Target: a volume per atom of 12.16 Å³ for CsLuC2O6 (C2/c), within 0.20 Å³. The setting varied is pressure, and each run uses MS2 in VASP. No settings other than 0, 5, 10 and 20 GPa are available for calculation.

The first run, at 0 GPa, gives 15.10 Å³. The value so far is too high. Since pressure lowers the volume per atom, the next setting is 5 GPa, which gives 12.86 Å³. That moved towards the target but fell short. Going further, to 10 GPa, gives 12.16 Å³. This is within the tolerance, so the search ends.